The objective is to find, among 15 crystals of space group C2/m, a crystal whose mean nearest-neighbour distance is 2.06 Å within 0.03 Å. Each candidate is calculated separately with PET-OMat-S in UPET 0.3.1.

For all candidates, the mean atomic mass is available in advance, as given in the following table.

```json
[
  {"candidate": "Ta3V2CrC6", "mean atomic mass (u)": 64.1},
  {"candidate": "Y5InN6", "mean atomic mass (u)": 53.6},
  {"candidate": "MnFe2Ni3", "mean atomic mass (u)": 57.1},
  {"candidate": "WMo3", "mean atomic mass (u)": 117.9},
  {"candidate": "Al5Co2Pt3", "mean atomic mass (u)": 83.8},
  {"candidate": "Cr2PbAs2H2O10", "mean atomic mass (u)": 36.6},
  {"candidate": "SiGe2Sn3N8", "mean atomic mass (u)": 45.8},
  {"candidate": "SiSn", "mean atomic mass (u)": 73.4},
  {"candidate": "VCr2Te4", "mean atomic mass (u)": 95.0},
  {"candidate": "Na2MnO3", "mean atomic mass (u)": 24.8},
  {"candidate": "ZrHfH4", "mean atomic mass (u)": 45.6},
  {"candidate": "Na2In3AgS6", "mean atomic mass (u)": 57.6},
  {"candidate": "Ta5MoC6", "mean atomic mass (u)": 89.4},
  {"candidate": "In2Ni3Sn2", "mean atomic mass (u)": 91.9},
  {"candidate": "Ni7RuSi4", "mean atomic mass (u)": 52.0}
]
```

Previous results for crystals of space group C2/m suggest that a higher mean atomic mass is mostly accompanied by a larger mean nearest-neighbour distance. The next candidate is chosen on this basis.

The first candidate is Ta3V2CrC6, whose mean nearest-neighbour distance comes out as 2.14 Å.

With the result too high, a candidate with a lower mean atomic mass is selected, namely MnFe2Ni3 at 57.1 u. It yields 2.49 Å.

The result for MnFe2Ni3 moved away from the target, contrary to the rule of thumb. This indicates that the mean atomic mass is not the sole factor. The search continues. To lower the result, the next crystal has a lower mean atomic mass: Na2MnO3, at 24.8 u. Its calculation gives 2.07 Å.

The target is met by Na2MnO3, at 2.07 Å. In total, three runs were required.